# Setting the Fermi velocity of CuAg (R-3m) through the strain along [0001] under uniaxial stress

We search for the strain along [0001] under uniaxial stress that brings the Fermi velocity of CuAg (R-3m) to 12.280 ×10⁵ m/s ± 0.005 ×10⁵ m/s. All runs use vdW-DF-cx in VASP 6.6.1. The available settings are -1.5, -0.75, 0, +0.75 and +1.5 %. No other settings can be run.

The search begins at 0 %, which gives 12.259 ×10⁵ m/s. Too low. A second run at -0.75 % is needed to see the trend. It gives 12.231 ×10⁵ m/s. A straight line through the last two runs reaches the target at about +0.56 %. The nearest available setting is +0.75 %. It gives 12.279 ×10⁵ m/s. The result meets the target of 12.280 ×10⁵ m/s within the tolerance. The search ends after three runs.